## Choosing the biaxial strain in the (110) plane that gives BaSrHf2O6 (I-42m) its target mean nearest-neighbour distance

Find the biaxial strain in the (110) plane that brings the mean nearest-neighbour distance of BaSrHf2O6 (I-42m) to 2.2068 Å within 0.0020 Å. Calculations use PET-OMAD-S in UPET. Only -2, -1, 0, +1 and +2 % may be used as settings for the runs.

We start at -2 % and obtain 2.1655 Å. At present the value is too low. It is known that stretching a crystal usually moves its atoms apart, so the search moves to 0 %. This gives 2.1972 Å. A linear estimate from the last two runs puts the target near +0.6 %. We take the closest setting, +1 %, and obtain 2.2030 Å. A straight line through the two latest results meets the target near +1.7 %, so the next run is at +2 %: 2.2073 Å. That lies within the tolerance, and the search is complete after four runs.

The table below lists every run described above, in the order in which it was carried out.

| strain (%) | mean nearest-neighbour distance (Å) |
|---|---|
| -2 | 2.1655 |
| 0 | 2.1972 |
| 1 | 2.2030 |
| 2 | 2.2073 |